# On the biaxial strain in the (001) plane required for a given minimum direct gap of Ba2ZrTiO6 (P4/mmm)

The question is at which biaxial strain in the (001) plane the minimum direct gap of Ba2ZrTiO6 (P4/mmm) reaches 3.788 eV, within 0.010 eV. I approached it with HSE06 calculations in VASP. The crystal structures had been relaxed with PBEsol before these calculations. Runs are possible at -2.4, -1.2, 0, +1.2 and +2.4 % and at no other settings.

At 0 %, the calculation gives 3.846 eV.

Because the result is too high and the trend is not yet known, I ran a second calculation at +1.2 %. The result was 3.822 eV.

Drawing a straight line through the two most recent points puts the target near +2.9 %, so the next run is at +2.4 %, the closest setting available, and it yields 3.764 eV.

The search ends without a suitable setting. The target of 3.788 eV lies between the results for +1.2 % and +2.4 %, which are neighbouring settings, but neither result falls within the tolerance. The closer of the two is +2.4 %, with 3.764 eV. A linear interpolation between the two results reaches the target at roughly +1.9 %.